**Screening crystals of the CsCl type that contain cobalt by maximum zone-centre phonon frequency without LO shift**

To find which of 8 crystals of the CsCl type that contain cobalt comes within 3.00 cm⁻¹ of a maximum zone-centre phonon frequency without LO shift of 288.79 cm⁻¹, I ran EAM in LAMMPS for one candidate at a time. For each candidate, the mean nearest-neighbour distance is known from previous calculations:

```
candidate  mean nearest-neighbour distance (Å)
CoCu                                      2.48
CoMo                                      2.61
CoPt                                      2.53
CoAg                                      2.64
AlCo                                      2.42
CoW                                       2.61
TaCo                                      2.64
CoNi                                      2.43
```

Among crystals of the CsCl type that contain cobalt, a larger mean nearest-neighbour distance has mostly gone with a lower maximum zone-centre phonon frequency without LO shift in earlier results. That guided the choice here.

CoPt comes first. The calculation gives 224.70 cm⁻¹. The value is too low, so a smaller mean nearest-neighbour distance is needed. AlCo, at 2.42 Å, gives 372.83 cm⁻¹. The last two results give a linear estimate of about 2.48 Å for the mean nearest-neighbour distance. Among the remaining candidates, CoCu is nearest at 2.48 Å. It gives 260.39 cm⁻¹. Since the value is too low, the next choice is CoNi, whose mean nearest-neighbour distance is smaller at 2.43 Å. The result is 279.73 cm⁻¹. No crystal was found. Given the results so far and the rule that set the order of the search, the window for the mean nearest-neighbour distance is 2.42 Å to 2.43 Å. None of the remaining candidates lies in that window. The closest result: CoNi, with 279.73 cm⁻¹.